ZrHfSeS3O2 (single layer): biaxial strain in its plane required for a given minimum direct gap

Question: at which biaxial strain in its plane does the minimum direct gap of ZrHfSeS3O2 (single layer) reach 2.01 eV, within 0.03 eV? Answered by calculations with HSEsol in VASP 6.6.1. The crystal structures were relaxed beforehand with PBE. Only the settings -2, -1, 0, +1 and +2 % are available for calculation.

Run 1 (+2 %): 2.56 eV. Since the first run already sat at an end of the range and came out too high, every remaining candidate lies on one side of it. Next: +1 %. Result: 2.44 eV. Estimate (straight line, last two runs): -2.6 %. Available setting closest to it: -2 %, with 2.01 eV. That meets the target of 2.01 eV within the tolerance, so no further run is needed.